To find which of 14 crystals that contain tin came to a minimum direct gap of 3.573 eV, within 0.060 eV, candidates were calculated singly in GPAW with LDA. Before these calculations, all structures had been relaxed with rVV10. Below, the already known mean atomic mass is listed for every candidate.

| candidate | structure | mean atomic mass (u) |
|---|---|---|
| Sn4TeSeS2 | Pm | 93.2 |
| SnH9C3I | P2_1/m | 20.8 |
| GeSnBi4Te8 | C2/m | 146.3 |
| Ge3SnSe2S2 | Pm | 69.8 |
| Ge6Sn2Te3Se5 | Pm | 90.7 |
| Ge3SnI8 | R-3m | 112.6 |
| ZrSn3Se8 | P-3m1 | 89.9 |
| ScGeSnSbSe5 | P3m1 | 83.7 |
| GeSn3O4 | Cm | 61.6 |
| Sn2Pb6Te3Se5 | Pm | 141.1 |
| SnBiSbTe4 | R3m | 137.1 |
| GeSnSeS | Pm | 75.6 |
| ZrSnSeS3 | P3m1 | 64.2 |
| GeSnBi4S8 | C2/m | 91.7 |

Earlier results for crystals that contain tin showed that those with a higher mean atomic mass mostly had a smaller minimum direct gap, and this guided the choice of candidates.

For the first candidate, GeSnBi4S8, the result was 0.506 eV. The value lay below the target, so GeSn3O4, with a lower mean atomic mass (61.6 u), followed. It gave 1.624 eV. To raise the value, SnH9C3I was calculated next, its mean atomic mass being 20.8 u and thus lower. The result was 3.532 eV. The crystal therefore met the requirement, and the search stopped here.